**Finding the pressure at which Tl3AsS3 (R3m) has the desired lattice parameter c**

This search concerns Tl3AsS3 (R3m): which pressure brings its lattice parameter c to 6.92 Å, within 0.02 Å? Each run is a calculation with r2SCAN in VASP. The available settings are limited to 0, 2, 4 and 6 GPa, and no runs can be made at other values.

The search begins at 0 GPa, with a result of 7.11 Å. It is known that pressure usually shortens the lattice parameters. With the current value too high, this points to 4 GPa as the next setting, which gives 6.81 Å. From a straight line through the last two points, about 2.5 GPa is expected to meet the target. The nearest setting is 2 GPa, and it gives 6.92 Å. This meets the target: at 2 GPa, the value is 6.92 Å. In all, three runs were made.